**Finding the biaxial strain in the (10-10) plane that gives SiC (wurtzite) a chosen mean nearest-neighbour distance**

Using PET-MAD-S 1.6 in UPET, we will search for the biaxial strain in the (10-10) plane at which the mean nearest-neighbour distance of SiC (wurtzite) comes to 1.8720 Å, allowing a deviation of 0.0010 Å. You cannot pick any value you like here. Runs are possible at -1.2, 0, +1.2 and +2.4 %, and at no other settings.

To begin, a run at 0 % yields 1.8850 Å. So far the value is too high. Since stretching a crystal usually moves its atoms apart, the next setting should lie on the side this points to, so we try −1.2 %. It gives 1.8718 Å. This result is close enough to the target of 1.8720 Å, and the search stops here after two runs. An interpolation between the runs suggests that exactly 1.8720 Å lies at about −1.18 %.